Here we're looking for the strain along [0001] under uniaxial stress that gives WN (WC type) a mean nearest-neighbour distance of 2.222 Å, within 0.001 Å. The calculations are done with r2SCAN-L in VASP 6.6.1. The runs are limited to 0, +1.5, +3 and +4.5 %, with nothing in between.

We start at 0 % and get 2.204 Å.

We know that stretching a crystal usually moves its atoms apart. With the current value too low, the sensible next step is +3 %, and that gives 2.222 Å.

This result meets the target within the tolerance, and with two runs made, we're finished.